**Biaxial strain in the (001) plane as a control parameter for the mean nearest-neighbour distance of Ta2NbAsO10 (Amm2)**

The mean nearest-neighbour distance of Ta2NbAsO10 (Amm2) was calculated with UPET at the PET-OMat-S+D3(BJ) level for several values of the biaxial strain in the (001) plane, until a value of 1.837 Å was reached within 0.001 Å. Runs can be performed only at the settings -1.5, 0, +1.5 and +3 %, and no intermediate values are accessible.

A first run at 0 % gave 1.829 Å. The value obtained so far was too low. Since stretching a crystal usually moves its atoms apart, the search moved to +3 %, which gave 1.837 Å. This is within the tolerance, and the search was therefore ended.